To find the biaxial strain in the (100) plane for which the volume per atom of AlGa2InP4 (Amm2) is 20.82 Å³ (within 0.05 Å³), I ran a series of PBEsol calculations in ABINIT. Only -3, -2, -1 and 0 % can be used as settings.

The first run, at 0 %, gives 21.50 Å³.

The value so far is too high. Since stretching a crystal usually gives it more volume, I moved to -2 %, which gave 20.93 Å³.

The last step went in the right direction but not far enough, so I continued to -3 %. It gives 20.66 Å³.

Between the neighbouring settings -3 % and -2 % the result crosses the target of 20.82 Å³, but neither run falls within the tolerance. Of the two, -2 % is closer, at 20.93 Å³. Interpolating linearly, I estimate that the target would be reached at about -2.4 %.